For Ni4Pd (R-3m), the mean nearest-neighbour distance depends on the share of Pd replaced by Pt. We look for the setting that gives 2.4921 Å, within 0.0002 Å, using MACE-MPA-0 in MACE. Runs can only be made at 0, 33.3, 66.7 and 100 %.

We start at 0 %. The result is 2.4908 Å. The opening run, at one extreme of the settings, fell short of the target. Because of this, only settings on one side are left. We try 33.3 % next and obtain 2.4922 Å.

The result lies within the tolerance, so no further runs are needed. The runs can also be interpolated. This gives about 30.9 % as the setting for exactly 2.4921 Å.